The question addressed here is which share of Ag replaced by Na yields a refractive index at 589 nm of 2.32 for AlAg2BS4 (I-4), within 0.03. It is answered by EV93 calculations in VASP 6.6.1. All calculations were performed on structures previously relaxed with PBEsol. Only the settings 0, 25, 50, 75 and 100 % could be sampled in the runs.

The initial run is performed at 100 % and gives 2.24.

With the first run placed at the extreme setting and its value too low, all remaining candidates lay on one side. Of these, 75 % was calculated next and yielded 2.37.

Neither 75 % nor 100 % gives a result within the tolerance of the target, although these neighbouring settings bracket 2.32. The closest result is that of 75 %, 2.37. By linear interpolation, the target would be reached at about 85 %.